The question for CoNiSi4 (P4/mmm) is at which pressure its density reaches 5.07 g/cm³, within 0.01 g/cm³. We answer it with PBEsol calculations in VASP. The choice is restricted to the settings we can actually run, which are 0, 1.5, 3 and 6 GPa.

Starting point: 0 GPa, which gives 5.03 g/cm³. So far the result is too low. We know that pressure raises the density, so that points to 3 GPa as the next setting. It gives 5.11 g/cm³. A straight line through the last two runs reaches the target at about 1.5 GPa. The nearest available setting is 1.5 GPa, which gives 5.07 g/cm³. Good enough: it is inside the tolerance band around 5.07 g/cm³, so no further runs are needed.